The aim is to find the pressure that brings the volume per atom of AlH3 (R-3c) to 7.29 Å³ with a tolerance of 0.10 Å³. Calculations are carried out at the PBEsol level in ABINIT. Runs are available exclusively at 0, 5, 10, 15 and 20 GPa, and no intermediate settings were examined.

A first run is performed at 0 GPa and gives 8.04 Å³. The present value is too high. Because pressure lowers the volume per atom, the appropriate next setting is 10 GPa, and this yields 6.74 Å³. A linear estimate from the two latest runs gives approximately 5.8 GPa. Running at the nearest available setting, 5 GPa, yields 7.23 Å³. The result agrees with 7.29 Å³ to within the tolerance, so the search ends here, after three runs in total.